This memo tracks a search on Ga2InAs2P (Imm2). The share of As replaced by Sb is varied until the density is 5.326 g/cm³ within 0.010 g/cm³. All runs use PBEsol in VASP 6.6.1. Runs are possible at 0, 25, 50, 75 and 100 % only.

At 50 %, the first calculation gives 5.266 g/cm³. The result falls short. A second setting is needed to see the slope. At 25 % we get 5.200 g/cm³. A straight line through the last two runs reaches the target at about 73 %. The nearest available setting is 75 %. It gives 5.320 g/cm³. The target was 5.326 g/cm³. This result is within the tolerance, so the search stops.